### Hf3Ti5Si8 (Pmm2): volume per atom as a function of pressure

Which pressure gives Hf3Ti5Si8 (Pmm2) a volume per atom of 13.821 Å³? The tolerance is 0.100 Å³. Runs with r2SCAN in VASP 6.6.1 settle this. Each run must use one of the settings 0, 5, 10 and 20 GPa.

Run one is at 0 GPa. It gives 15.841 Å³. It is known that pressure lowers the volume per atom. The value reached so far is too high. The next run therefore uses 5 GPa. Its result is 15.261 Å³. Drawing a straight line through the last two results gives about 17.4 GPa. The closest setting available is 20 GPa. It yields 13.751 Å³. This value counts as a match for the target of 13.821 Å³. The search ends here.